We want to find the share of In replaced by Al at which InAs (zinc blende) attains a lattice parameter a of 6.1864 Å, to within 0.0200 Å. This is done with a series of calculations using PW91 in GPAW 26.7.0. The calculations, however, can only be carried out at 0, 25, 50, 75 and 100 %, and at no other settings.

A first calculation at 50 % returns 5.9406 Å.

This is too low, and a single run does not tell us which way to move, so a second run is made at 25 %. It gives 6.0555 Å.

That step was in the right direction but too small, and a run further along at 0 % yields 6.1734 Å.

With this result inside the tolerance, the search stops, having taken three runs in total.